Among 12 crystals that contain selenium, I looked for one with a band gap of 2.711 eV within 0.100 eV, calculating the band gap with WC in Quantum ESPRESSO for one candidate at a time. The structures used here had been relaxed with PBEsol in advance.

I list below the mean atomic mass of each candidate, which is known in advance.

| candidate | structure | mean atomic mass (u) |
|---|---|---|
| Ba2NiMoSe6 | Fm-3m | 90.3 |
| YInPb2Se5 | Cmc2_1 | 112.6 |
| ZnHg3Te2Se2 | Pm | 135.0 |
| Mg2SeS | P-4m2 | 39.9 |
| Cu6Te5Se | Cm | 91.5 |
| Zn4TeSe2S | P3m1 | 72.4 |
| LiMg2AlSe4 | I-42m | 49.8 |
| Pb2SeS | R-3m | 131.4 |
| Hg4TeSe2S | P-42m | 140.0 |
| Cd4Te3Se | Pm | 113.9 |
| ZrHfSe4 | P-4m2 | 97.6 |
| HgAl2Se4 | I-4 | 81.5 |

The choice of candidates was guided by earlier results for crystals that contain selenium, in which a higher mean atomic mass was mostly accompanied by a smaller band gap.

1. The search opened with ZnHg3Te2Se2, which yielded 0.000 eV.
2. Since the result is below the target, the next candidate was LiMg2AlSe4, with a lower mean atomic mass of 49.8 u. This gave 2.725 eV.

This matches the target of 2.711 eV within the tolerance, so the search ended here after two runs.